The search concerned KPd2O3 (R-3m): at which biaxial strain in the (0001) plane would its volume per atom be 17.093 Å³, within 0.020 Å³? It was carried out with PET-OMat-S in UPET. Calculations could be performed at -1, -0.5, 0, +0.5 and +1 %, and at these settings alone.

At 0 %, the first calculation yielded 17.333 Å³.

So far the result had been too high. It is known that stretching a crystal usually gives it more volume. The search therefore moved to -0.5 %, and this gave 17.217 Å³.

A linear estimate from the last two runs placed the target near -1.03 %. The run was made at the nearest available setting, -1 %, and gave 17.102 Å³.

This lay within the tolerance of the target, and the search ended there after three runs.